This search goes through 12 crystals that contain aluminium to find one with a formation energy of −0.57 eV/atom, within 0.04 eV/atom. The formation energy is calculated for one candidate at a time, using PBEsol in VASP.

Here is the mean nearest-neighbour distance of each candidate, taken from earlier calculations.

\begin{tabular}{lr}
\hline
candidate & mean nearest-neighbour distance (Å) \\
\hline
TiAlCuPt (P4mm) & 2.58 \\
AlPO4 (P-42\_1m) & 1.72 \\
Al2SeS2 (Imm2) & 2.31 \\
Al4Ni3Ru (Im-3m) & 2.51 \\
Al6Cu3Pt (Pm) & 2.47 \\
Al10CuMo (R-3) & 2.72 \\
AlInAs2 (Pmn2\_1) & 2.49 \\
Al3InSbAsP2 (Pm) & 2.44 \\
ScAl3Ga4N8 (Pm) & 1.92 \\
KAlSe2 (C2/c) & 2.63 \\
TiNbAl10 (R-3) & 2.74 \\
Ti2AlN (R-3m) & 2.26 \\
\hline
\end{tabular}

Among crystals that contain aluminium, a larger mean nearest-neighbour distance has mostly gone together with a higher formation energy in earlier results, which helps guide the choice here.

We start with TiNbAl10, which gives −0.23 eV/atom. Too high, so the next candidate should have a smaller mean nearest-neighbour distance. We take TiAlCuPt (2.58 Å) and get −0.59 eV/atom. This is close enough to the target of −0.57 eV/atom, so the search ends with this crystal after two runs.